**Worked problem: a target longitudinal speed of sound among crystals that contain indium**

Problem: which of 13 crystals that contain indium has a longitudinal speed of sound of 4.29 km/s, within 0.10 km/s? The longitudinal speed of sound is calculated with SevenNet-0 in SevenNet 0.13.0, one candidate at a time. Given data: the mean nearest-neighbour distance of every candidate, taken from earlier calculations.

| candidate | structure | mean nearest-neighbour distance (Å) |
|---|---|---|
| InFe2Co4Ge | R-3m | 2.433 |
| AlGaIn3P5 | R3m | 2.460 |
| ScInO3 | R-3c | 2.073 |
| AlIn3Au2Sb6 | C222 | 2.756 |
| InSb | wurtzite | 2.874 |
| In6IrSn2O8 | Fm-3m | 2.177 |
| In6IrSi2O8 | Fm-3m | 2.001 |
| ScIn3O6 | R-3 | 2.129 |
| In6SbAs2P3 | P31m | 2.616 |
| Ce2InO2 | I4/mmm | 2.569 |
| ScAlInBiO6 | R3 | 2.036 |
| Y2Al2GaInN6 | P1 | 2.002 |
| Mg3In2SiO8 | Cm | 1.925 |

Among crystals that contain indium, a larger mean nearest-neighbour distance has mostly gone with a lower longitudinal speed of sound in earlier results, so the search uses this as a guide.

Candidate one, Mg3In2SiO8, has a longitudinal speed of sound of 6.71 km/s. To bring the value down, Ce2InO2 is taken next, since its mean nearest-neighbour distance is larger (2.569 Å). The result is 4.25 km/s. Since this result meets the target within the tolerance, this crystal is the answer.